A hunt through crystals of four elements for a given volume per atom

Among 13 crystals of four elements, we seek one whose volume per atom is 10.98 Å³, within 0.30 Å³. Calculations with PBE+U in VASP 6.6.1 check the candidates one at a time.

Here are the candidates with their mean atomic mass, which is already known.

| candidate | mean atomic mass (u) |
|---|---|
| Cs2Mn3AgF12 (R-3m) | 43 |
| K2VGe3O9 (P6_3/m) | 33 |
| Cs2RbMn2F9 (P6_3/mmc) | 45 |
| CsFe2Ag2F7 (I4/mmm) | 49 |
| NaCrNiF6 (P4_2nm) | 28 |
| YCrTeO6 (P-31c) | 40 |
| RbNiPdF5 (Imma) | 43 |
| Gd2Rh2Ru3B4 (Pbam) | 79 |
| CsCrW2O8 (Pccm) | 57 |
| LaVNi2O7 (Pmmn) | 38 |
| ScMnBO4 (Pmc2_1) | 25 |
| LaEuGa7Ni (P4mm) | 84 |
| Eu2Ni12SiP6 (P-6) | 58 |

For crystals of four elements, earlier results point one way. When the mean atomic mass is higher, the volume per atom is mostly larger too. That helps decide which candidate to try.

The first candidate is LaVNi2O7. Its volume per atom comes out at 13.36 Å³. To bring the value down, we need a lower mean atomic mass. ScMnBO4 has 25 u and gives 11.14 Å³. So the search has found its crystal. It took two runs.